For SiO2 (Cc), runs with r2SCAN in VASP were used to locate the strain along [010] under uniaxial stress that gives a minimum direct gap of 6.396 eV ± 0.004 eV. The search is restricted to the computed settings, namely -3.6, -2.4, -1.2 and 0 %.

A first calculation at 0 % gives 6.338 eV.
A value that is too low at the outermost setting leaves only one direction open. This was the outcome of the first run, and the search continued with -2.4 %, which gave 6.397 eV.
The result is close enough to 6.396 eV, so no further runs are needed. The search took two runs.
An interpolation between the runs places the exact value of 6.396 eV near -2.36 %.